The runs below search 14 crystals that contain scandium for one with an effective hole mass of 2.56 mₑ, within 0.07 mₑ. Candidates are taken in turn, and each is calculated with PBE in CP2K. The geometries come from an earlier relaxation with LDA and were kept as they were for the present calculations.

The table below shows the band gap of every candidate, as known from earlier calculations.

```
candidate           band gap (eV)
YScAlN3 (Imm2)              0.485
YSc2In2N5 (R3m)             0.702
Sc2TaNbO8 (P-1)             3.920
YScGaN3 (P3m1)              0.759
LuScAl2O6 (I-42m)           3.063
La3ScO6 (Cm)                3.619
LuSc2BiO6 (P4/mmm)          1.265
LaScO3 (C2/m)               3.268
Sc3GaIn2N6 (C2/m)           0.623
LuScAlN3 (Imm2)             0.339
Sc3In2N5 (Immm)             0.987
LuY2ScTa4O16 (C2)           3.896
Sc3AlIn2N6 (C2/m)           0.943
Sc4GaN5 (R-3m)              0.321
```

In earlier results for crystals that contain scandium, a larger effective hole mass mostly appears together with a larger band gap, and the search used this relation to decide which candidates to calculate. A first calculation, for Sc4GaN5, returns 0.65 mₑ. Being below the target, this calls for a larger band gap. The next candidate is therefore La3ScO6, whose band gap of 3.619 eV leads to 2.06 mₑ. To bring the value up, the search turns to Sc2TaNbO8, which has a larger band gap of 3.920 eV. Its result is 2.56 mₑ. With this the search ended, since this crystal meets the target of 2.56 mₑ, after three runs in total.